We want the strain along [100] under uniaxial stress at which AlInAsP (Pmm2) has a band gap of 1.87 eV. A deviation of up to 0.01 eV is acceptable. The calculations use HSE06 in PySCF. Structure relaxation was done separately, with PBEsol. Runs are available only at -2, -1, 0, +1 and +2 %.

The first run, at 0 %, gives 1.81 eV. The value lies below the target. One point does not fix the direction. So we try -1 % next, which gives 1.75 eV.

Fitting a straight line to the last two runs gives about +1.0 %. So the next run is at +1 %. It gives 1.84 eV. A linear estimate from the last two runs points to about +1.7 %. The closest setting we can use is +2 %. The result there is 1.87 eV. The target was 1.87 eV. This result lies within the tolerance, so we stop after four runs.